Calculations in VASP 6.6.1 with HSE06 give the ionisation energy of one candidate at a time. The search covers 11 films with (11-20) faces. The target is 6.139 eV, within 0.080 eV. The geometry was not relaxed here. That step used PBEsol beforehand. Earlier calculations give the band gap of each candidate. The table lists them.

```
candidate	crystal structure	film	band gap (eV)
Al2PN(11-20)	P3m1	6.9 Å	2.40
AlGaSbAs(11-20)	R3m	10.5 Å	1.13
MgCdSeS(11-20)	R3m	6.2 Å	3.23
Na3I2Br(11-20)	P-6m2	6.5 Å	4.50
Pb2SeS(11-20)	R-3m	4.2 Å	2.28
TiSiC2(11-20)	P3m1	6.5 Å	1.67
Sc2O3(11-20)	R3m	10.2 Å	4.86
Ga4InP5(11-20)	R3m	3.9 Å	2.53
KZnP(11-20)	–	8 Å, K at the surface	2.18
MgCdSe2(11-20)	R3m	4.3 Å	3.38
Cd2PCl(11-20)	P3m1	4.3 Å	2.81
```

A rule from earlier results applies to films with (11-20) faces. Those with a larger band gap mostly have a higher ionisation energy. So the band gap guides the choice. For MgCdSe2(11-20), the first candidate, the calculation gives 6.685 eV. Too high. We move to a smaller band gap and pick Ga4InP5(11-20) (2.53 eV). The result is 5.983 eV. Draw a straight line through the last two results. It reaches the target near a band gap of 2.72 eV. The closest remaining candidate is Cd2PCl(11-20) (2.81 eV), which gives 6.122 eV. The search ends with Cd2PCl(11-20). Its value of 6.122 eV lies within the tolerance. Total: three runs.